## Control of the volume per atom of SnSiO4 (Pc) by biaxial strain in the (001) plane

r2SCAN calculations with VASP 6.6.1 locate the biaxial strain in the (001) plane giving SnSiO4 (Pc) a volume per atom of 17.910 Å³ (tolerance 0.060 Å³). Calculations are available only at 0, +1.5, +3 and +4.5 %.

The run at +4.5 % returns 18.343 Å³. The result so far is too high. Given that stretching a crystal usually gives it more volume, +3 % is run next and yields 17.949 Å³. This satisfies the tolerance, and the search is complete after two runs.